The task is to pick out, from 12 crystals of space group R3m, one that has an elastic constant C12 of 39.63 GPa within 3.00 GPa. We calculate the elastic constant C12 for a single candidate at a time with PBEsol, run in the unnamed plane-wave code. For each candidate we also know the mean nearest-neighbour distance from previous calculations. These values are collected in the following table.

| candidate | mean nearest-neighbour distance (Å) |
|---|---|
| Al5Sb3P2 | 2.486 |
| Mg2Zn5Te6S | 2.592 |
| Al2GaIn2P5 | 2.394 |
| ZrNbSn2O6 | 2.079 |
| AlIn3Sb3P | 2.587 |
| V2AlC | 2.175 |
| AlInCdO4 | 1.995 |
| Al2GaIn2As5 | 2.486 |
| ZrVC | 2.111 |
| AlIn4P5 | 2.486 |
| TaVC2 | 1.973 |
| Al2GaIn2Sb5 | 2.689 |

To choose among the candidates, we rely on earlier results for crystals of space group R3m. In those, a larger mean nearest-neighbour distance has mostly been accompanied by a lower elastic constant C12.

1. The first candidate is ZrVC, and the calculation gives an elastic constant C12 of 110.20 GPa.
2. The result is too high. Following our rule, we turn to Al5Sb3P2, which has a larger mean nearest-neighbour distance of 2.486 Å, and obtain 38.86 GPa.

This crystal therefore meets the target of 39.63 GPa within the tolerance, and the search stops after two runs.